**A target basal-plane product of resistivity and mean free path among crystals that contain nitrogen**

Below, 12 crystals that contain nitrogen are examined one at a time until one has a basal-plane product of resistivity and mean free path within 0.5 ×10⁻¹⁶ Ω m² of 21.1 ×10⁻¹⁶ Ω m². Each basal-plane product of resistivity and mean free path is calculated with PBEsol in GPAW.

We already have the Fermi velocity of every candidate from earlier calculations. These values are:

| candidate | mean Fermi velocity (×10⁵ m/s) |
|---|---|
| HfMoN (P3m1) | 5.7 |
| Hf2CN (R3m) | 5.3 |
| HfWN (P3m1) | 6.4 |
| TaMoCN (P3m1) | 3.7 |
| TiWN (P3m1) | 5.5 |
| ZrTaCN (R3m) | 7.7 |
| ZrWN (P3m1) | 6.3 |
| TaNbN (P3m1) | 6.5 |
| Ti2CN (R3m) | 4.0 |
| ZrHfCN (P4/mmm) | 8.5 |
| Hf2CN (R-3m) | 9.1 |
| TaNbCN (R3m) | 7.8 |

The choice is guided by what earlier results show for crystals that contain nitrogen: where the Fermi velocity is higher, the basal-plane product of resistivity and mean free path is mostly smaller.

First we calculate TaNbCN, which gives 6.8 ×10⁻¹⁶ Ω m². Since the value falls short of the target, TaMoCN was taken next because of its lower Fermi velocity of 3.7 ×10⁵ m/s. The result is 22.2 ×10⁻¹⁶ Ω m². A straight line through the two latest results meets the target at a Fermi velocity of about 4.0 ×10⁵ m/s, so the next candidate is Ti2CN, at 4.0 ×10⁵ m/s. It yields 12.5 ×10⁻¹⁶ Ω m². No candidate was found. Going by the results collected and the rule used to choose candidates, a crystal that meets the target would have a Fermi velocity between 3.7 ×10⁵ m/s and 4.0 ×10⁵ m/s. None of the candidates still untried falls there. The best result, 22.2 ×10⁻¹⁶ Ω m², belongs to TaMoCN.